Hg5Te3Se2 (C2), in-plane stress. Want 0.68 GPa, within 0.10 GPa. Will scan biaxial strain in the (001) plane. PBE calculations in Quantum ESPRESSO 7.5. We can compute at -3, -1.5, +1.5 and +3 % and at no other settings.

First run at -1.5 %: -0.72 GPa. So far the value is too low. We know that more stretching needs more tensile stress. That points to +3 %, which gives 1.33 GPa. A line through the last two points hits the target near +1.6 %. Closest option is +1.5 %. Got 0.67 GPa. The result is within the tolerance. The search is finished after three runs.

All runs so far, in the order they were made:

\begin{tabular}{lr}
\hline
strain (\%) & in-plane stress (GPa) \\
\hline
-1.5 & -0.72 \\
3 & 1.33 \\
1.5 & 0.67 \\
\hline
\end{tabular}